**Searching crystals that contain niobium for a wanted formation energy**

Our candidates are 10 crystals that contain niobium. The goal is a formation energy of −1.0203 eV/atom, within 0.1000 eV/atom. Each calculation uses PBE in Quantum ESPRESSO and covers one crystal. First, the mean nearest-neighbour distance of every candidate. Earlier calculations give these values:

```
candidate	structure	mean nearest-neighbour distance (Å)
BaSr3Sc2Nb2O12	P4mm	2.155
Nb2SiC	P4/mmm	2.417
NbV	CsCl type	2.743
NbV2Al	Ama2	2.513
NbVW2O8	Cmm2	1.965
NbCu5	P6_322	2.592
Ba2NbSnO6	P4/mmm	2.234
Nb2CN	Amm2	2.236
Nb3AlN4	P-6m2	2.190
Nb5N6	P6_3/mcm	2.156
```

We can lean on earlier results for crystals that contain niobium. In those, crystals with a larger mean nearest-neighbour distance mostly had a higher formation energy. The choice follows this trend.

Our first calculation is for NbVW2O8. It gives −2.1721 eV/atom.

This is too low, so we go to a crystal with a larger mean nearest-neighbour distance. That is Nb3AlN4, with 2.190 Å. Its result is −1.0103 eV/atom.

This is the crystal we were looking for.